The search covers 9 crystals that contain sulfur. For each candidate, GPAW calculates the effective electron mass with PBE+D3. The target is 0.459 mₑ, with a tolerance of 0.010 mₑ. The calculations start from structures that had already been relaxed with PBE. Each candidate has a minimum direct gap from earlier calculations. These values are collected in the following table.

```
candidate          minimum direct gap (eV)
Zn2Be2SeS3 (P3m1)                     2.03
Li2CuTeS3I (Cm)                       1.22
Ca2Zn2SeS3 (P3m1)                     1.57
Cs2CdAu4S4 (Ibam)                     2.14
GaCuSeS (Cc)                          0.36
SiGeS4 (P2_1)                         1.90
Na2LiS3 (Amm2)                        1.62
CsLuS2O8 (C2/m)                       5.66
Au2PbS3 (Cc)                          0.38
```

Earlier results for crystals that contain sulfur show that those with a larger minimum direct gap mostly have a larger effective electron mass. This guides the choice of candidates.

The first candidate is Ca2Zn2SeS3. Its effective electron mass comes out as 0.223 mₑ.

The result lies below the target. The search moves to a larger minimum direct gap. The next candidate is Cs2CdAu4S4, with 2.14 eV. It yields 0.479 mₑ.

A linear estimate from the last two results points to a minimum direct gap of about 2.10 eV. The closest remaining candidate is Zn2Be2SeS3, with 2.03 eV. Its result is 0.230 mₑ.

The interval for the wanted minimum direct gap is now bounded by 2.03 eV and 2.14 eV. This interval follows from the results so far and the search rule. No untried candidate lies inside it, so the search ends here. In total, three runs were made. The nearest value came from Cs2CdAu4S4, at 0.479 mₑ.